Screening crystals of space group R-3 that contain tellurium for a chosen formation energy

We search 11 crystals of space group R-3 that contain tellurium for a formation energy of -0.21 eV/atom, within 0.02 eV/atom, calculating one candidate after another with PET-OMat-S in UPET 0.3.1.

Earlier calculations provide the mean nearest-neighbour distance for every candidate, listed in the following table.

```
candidate  mean nearest-neighbour distance (Å)
VCr3Te6                                 2.7243
NdMo6Te8                                2.7560
V3CrTe6                                 2.7467
Mn3RuTe8                                2.6215
PTe3H                                   2.3683
SbTe3H                                  2.4286
AsTe3H                                  2.3934
Cr2Te3                                  2.7292
TlMo6Te8                                2.7546
V2Te3                                   2.7567
VCrTe3                                  2.7417
```

In earlier results for crystals of space group R-3 that contain tellurium, the formation energy was mostly lower where the mean nearest-neighbour distance was larger. This tells us which candidate to try next. First up is TlMo6Te8, which gives -0.24 eV/atom. The result falls short, so we pick VCrTe3, whose mean nearest-neighbour distance is smaller at 2.7417 Å. We get -0.26 eV/atom. That run for VCrTe3 moved away from the target. Mean nearest-neighbour distance does not settle it by itself, and we carry on. Since that is too low, we choose VCr3Te6, with a smaller mean nearest-neighbour distance of 2.7243 Å, and obtain -0.26 eV/atom. Too low, which points to a smaller mean nearest-neighbour distance. Mn3RuTe8, at 2.6215 Å, gives -0.22 eV/atom. Mn3RuTe8 meets the target with -0.22 eV/atom, after four runs.